Using VASP 6.6.1 with PBE, runs at several values of the biaxial strain in the (0001) plane are made until the strain normal to the plane of Mn2NiAuSb2 (R3m) is within 0.1 % of 0.9 %. Runs are available only at the following settings: -1, -0.5, +0.5 and +1 %.

The first run, at +0.5 %, gives −0.5 %. Going to −0.5 % is the natural next step, because the value is too low and a crystal that is stretched in a plane usually gets thinner across it. The run at −0.5 % gives 0.5 %. A straight line through the last two runs reaches the target at about −0.90 %. The nearest available setting is −1 %, which gives 1.0 %. That is within the tolerance of the target, so the search ends after three runs in total.